This search looks for the pressure that brings the lattice parameter c of TaNb2AsO10 (Pm) to 12.5750 Å (tolerance 0.0100 Å). Calculations use r2SCAN in VASP. The available settings are limited to 0, 4, 8, 12 and 16 GPa, and the answer must be sought among these.

Starting point 16 GPa, result 12.4268 Å. The value so far is too low. Since pressure usually shortens the lattice parameters, the next run uses 8 GPa, which gives 12.5485 Å. That moved toward the target but fell short, so a run further on at 4 GPa gives 12.5972 Å. This search ends without a match. The target, 12.5750 Å, lies between the results of the neighbouring settings 4 GPa and 8 GPa, and neither is close enough. 4 GPa comes nearest, giving 12.5972 Å. A linear estimate puts 12.5750 Å at roughly 5.8 GPa.

All runs so far, in the order we ran them:

```
pressure (GPa)    c (Å)
16              12.4268
8               12.5485
4               12.5972
```